Among 10 crystals that contain antimony, I looked for one with an elastic constant C11 of 40.2 GPa, give or take 4.0 GPa. Each candidate was calculated separately with PET-OMat-S in UPET 0.3.1.

From earlier calculations we already know the volume per atom of every candidate:

| candidate | structure | volume per atom (Å³) |
|---|---|---|
| ScAlSb2 | P3m1 | 33.150 |
| Ca2Sn2Pb3Sb | P-4m2 | 29.227 |
| B4SbAs2P | P-42m | 14.433 |
| Al2GaSb3 | P3m1 | 30.163 |
| FeNiSb | half-Heusler | 16.839 |
| Ga5SbP6 | P3m1 | 22.362 |
| Li3Sb | Fm-3m | 17.573 |
| Ga2In3Sb4As | R3m | 32.528 |
| Ba2NaLiSb2 | P-62m | 34.428 |
| Cu2AgSb | P-6m2 | 18.209 |

Among crystals that contain antimony, the earlier data show volume per atom and elastic constant C11 mostly moving in opposite directions: a larger volume per atom usually means a lower elastic constant C11. The choice of candidates follows that.

Starting with Ca2Sn2Pb3Sb, the calculated elastic constant C11 is 52.1 GPa.

Too high. Moving to a larger volume per atom, the next candidate is Al2GaSb3 (30.163 Å³), which gives 91.9 GPa.

Al2GaSb3 went in the opposite direction to what the volume per atom suggested, so the volume per atom is only a rough guide. Since the result is above the target, I picked a crystal with a larger volume per atom, ScAlSb2 with 33.150 Å³, and got 55.1 GPa.

From the last two results, a linear estimate gives a volume per atom of about 34.359 Å³. Of the remaining crystals, Ba2NaLiSb2 is nearest with 34.428 Å³. Its result is 36.7 GPa.

This one meets the target of 40.2 GPa, so the search ends here after four runs.